Control of minimum direct gap in Y2SiGeO7 (Pm) by biaxial strain in the (001) plane

The aim is to find the biaxial strain in the (001) plane at which Y2SiGeO7 (Pm) has a minimum direct gap of 4.163 eV, within 0.007 eV. The minimum direct gap is calculated with PBE in VASP 6.6.1. The available settings are limited to -2, -1, 0, +1 and +2 %.

The first run, at 0 %, gives 4.208 eV. Being above the target, this result alone does not show which way to move. A run at +1 % gives 4.165 eV. This meets the target of 4.163 eV within the tolerance, and no further runs are needed.